# Finding the biaxial strain in the (001) plane that gives ZrVW (Imma) a chosen density

Calculations with rev-vdW-DF2 in CP2K 2026.2 are used to answer one question: at which biaxial strain in the (001) plane does ZrVW (Imma) reach a density of 10.54 g/cm³, within 0.01 g/cm³? Only a fixed set of settings can be run: -1.5, -1, -0.5 and 0 %.

Our first run is at 0 %. It yields 10.42 g/cm³.

Here the result is too low. Since stretching a crystal usually lowers its density, we can tell where to look rather than guess. The next run uses -1 %, and it yields 10.50 g/cm³.

Following the straight line through the last two runs leads to about -1.50 %. So the next run is at -1.5 %, which yields 10.54 g/cm³.

That is close enough to 10.54 g/cm³, and we can stop here.